Which of 9 crystals of space group R-3m that contain lead has a Fermi velocity of 6.32 ×10⁵ m/s, within 0.30 ×10⁵ m/s? The Fermi velocity is calculated with PBEsol in Quantum ESPRESSO 7.5, one candidate at a time.

Earlier calculations supply the following values of mean nearest-neighbour distance:

```
candidate  mean nearest-neighbour distance (Å)
HgPbTe2                                   3.08
AlPb                                      3.22
Pb2HN                                     2.54
SnPb                                      3.41
Pb2IN                                     2.78
BaAg2Pb                                   3.01
ZnPbTe2                                   2.95
RhPb                                      2.78
NaPb                                      3.35
```

Among crystals of space group R-3m that contain lead, a larger mean nearest-neighbour distance mostly goes with a higher Fermi velocity, according to earlier results. The search uses this.

The first result, for BaAg2Pb, is 6.74 ×10⁵ m/s.

This is more than the target, which points toward a smaller mean nearest-neighbour distance. ZnPbTe2, with 2.95 Å, gives 6.15 ×10⁵ m/s.

This crystal is the one looked for, found after two runs.